**Finding the share of Ge replaced by Sn that gives GeTe (R3m) a wanted mean nearest-neighbour distance**

At which share of Ge replaced by Sn does the mean nearest-neighbour distance of GeTe (R3m) reach 2.883 Å, within 0.010 Å? We answer this with HSE06 calculations in VASP. Only the settings 0, 25, 50, 75 and 100 % are available for runs.

The first run, at 0 %, gives 2.817 Å. The first result, taken at an end of the range, was too low. That leaves settings on one side only, so we go on with 25 %, which yields 2.848 Å.

A straight line through the last two runs reaches the target at about 53 %. The nearest available setting is 50 %, which gives 2.877 Å. That is close enough to the target of 2.883 Å, and we are done after three runs.